For Ge9C (Cm), which biaxial strain in the (010) plane gives a density of 5.193 g/cm³, within 0.020 g/cm³? I find out by running PBEsol calculations in GPAW 26.7.0. Runs are available at -1.5, 0, +1.5 and +3 % and at no other setting.

At +1.5 %, the first result is 5.307 g/cm³. The current result is too high. I use the fact that stretching a crystal usually lowers its density to choose the side, and run +3 %. The result is 5.189 g/cm³. The result lies within the tolerance, so I am done after two runs.